Using CP2K with LDA, the effective electron mass is calculated for one candidate at a time, to find which of 12 crystals that contain aluminium has a value of 0.382 mₑ, within 0.010 mₑ. The crystal structures used here had been relaxed beforehand with a different method, PBEsol. Earlier calculations give the minimum direct gap for every candidate, as shown in the following table.

```
candidate   structure  minimum direct gap (eV)
Al2O3            R-3c                      6.0
Al3Ga2BN6          Cm                      3.2
Al3In2N5          R3m                      1.1
AlInO3           R-3c                      2.1
AlGaCu2O4       P-3m1                      2.2
AlB2N3         Cmc2_1                      4.9
LaYAl2O6       P4/mmm                      3.4
Sc3AlN4         P-6m2                      1.6
Y6AlInN8        P-42m                      0.6
AlInO3            R3c                      2.3
Al2Ga2SiO8       C2/m                      3.3
ScAlIn2N4        P3m1                      1.0
```

Previous results for crystals that contain aluminium indicate that the effective electron mass is mostly larger where the minimum direct gap is larger. This relation guided the search. For the first candidate, LaYAl2O6, the calculated effective electron mass is 0.431 mₑ. This is too high, so the next candidate has a smaller minimum direct gap: AlInO3 (R3c), with 2.3 eV. It gives 0.286 mₑ. A straight line through the two latest results points to a minimum direct gap near 3.0 eV. The remaining candidate closest to this is Al3Ga2BN6 (3.2 eV). The calculation yields 0.336 mₑ. This is too low, so the next candidate has a larger minimum direct gap: Al2Ga2SiO8, with 3.3 eV. It gives 0.381 mₑ. This is within the tolerance of the target, so this crystal is the one that was looked for.